### Tuning the volume per atom of Co4Si3Ge (R3) by biaxial strain in the (0001) plane

The task is to find the biaxial strain in the (0001) plane that brings the volume per atom of Co4Si3Ge (R3) to 10.72 Å³ within 0.01 Å³. To this end, calculations were performed with PBEsol in VASP 6.6.1. Calculations can be carried out only at the following settings: -2.25, -1.5, -0.75 and 0 %.

The initial run was made at 0 % and produced 10.91 Å³. It is established that stretching a crystal usually gives it more volume. Given that the value so far is too high, the next setting to examine is −1.5 %, and its result is 10.72 Å³. This value agrees with the target of 10.72 Å³ within the tolerance, and the search ends here.